### Crystals of space group Amm2: screening by minimum direct gap

Calculations with r2SCAN in the unnamed plane-wave code are made, one candidate after another, to find which of 13 crystals of space group Amm2 reaches a minimum direct gap of 2.295 eV within 0.100 eV.

The table below gives, for each candidate, the volume per atom obtained in earlier calculations.

| candidate | volume per atom (Å³) |
|---|---|
| Al4Sb3As | 27.75 |
| TaPb2BiO6 | 16.86 |
| Sr2ZrHfO6 | 14.14 |
| Ba2TaBiO6 | 16.88 |
| NbGaPb2O6 | 12.87 |
| Al3InAs4 | 24.17 |
| TaNb2VO10 | 16.25 |
| TaSn2BiO6 | 16.42 |
| ScPb2SbO6 | 13.55 |
| Si7Sn | 21.78 |
| K2TiWO6 | 12.52 |
| Si5Ge | 20.54 |
| CaTiO3 | 11.60 |

Within crystals of space group Amm2, earlier calculations show that a smaller minimum direct gap mostly accompanies a larger volume per atom. Candidates are chosen with this in mind.

1. The first calculation concerns NbGaPb2O6, and the result is 2.553 eV.
2. Being too high, this result points to a crystal with a larger volume per atom. The choice falls on Sr2ZrHfO6 (14.14 Å³), which yields 4.421 eV.
3. The result for Sr2ZrHfO6 moved away from the target, contrary to the rule of thumb. The volume per atom is therefore not the only factor, and the search continues. Since the value is too high, Al3InAs4 is calculated next, its volume per atom (24.17 Å³) being larger. The result is 1.631 eV.
4. Drawing a straight line through the last two points, one expects the target at a volume per atom of roughly 21.78 Å³. Si7Sn, with 21.78 Å³, lies nearest to this and yields 0.516 eV.
5. For Si7Sn, the value departs from the target rather than approaching it, which shows that the volume per atom is not all that matters. The search goes on. Since the value is too low, TaNb2VO10 is calculated next, its volume per atom (16.25 Å³) being smaller. The result is 2.364 eV.

The search thus ends with this crystal, whose value matches the target of 2.295 eV within the tolerance.